# Screening crystals that contain indium by transverse speed of sound

We look for a crystal among 11 crystals that contain indium with a transverse speed of sound of 1.9 km/s. A deviation of up to 0.1 km/s is accepted. Each candidate is calculated separately with VASP 6.6.1 at the r2SCAN level. The mean nearest-neighbour distance of every candidate is already known from earlier calculations. Here they are.

| candidate | mean nearest-neighbour distance (Å) |
|---|---|
| AlGa2InSb4 (Cm) | 2.68 |
| AlGaInSb3 (P3m1) | 2.69 |
| AlInP2 (P-4m2) | 2.42 |
| CaIn (CsCl type) | 3.33 |
| ScIn3 (Cu3Au type) | 3.18 |
| In2CdSnP4 (I-42m) | 2.54 |
| AlIn3N4 (P3m1) | 2.05 |
| In2CdSnAs3P (Cm) | 2.58 |
| V2In (I4/mmm) | 2.63 |
| InCu3 (Cu3Au type) | 2.70 |
| In4SbAsP2 (Pmm2) | 2.63 |

Among crystals that contain indium, a larger mean nearest-neighbour distance mostly goes with a lower transverse speed of sound. This comes from earlier results. It helps us pick the next candidate.

The first candidate is In4SbAsP2. Its transverse speed of sound comes out as 2.4 km/s. Since the value is too high, we look for a larger mean nearest-neighbour distance. InCu3 has 2.70 Å. It gives 2.1 km/s. The result is above the target. The next candidate should have a larger mean nearest-neighbour distance. We take ScIn3, whose mean nearest-neighbour distance is 3.18 Å, and get 1.9 km/s. This crystal matches the target within the tolerance. The search is done.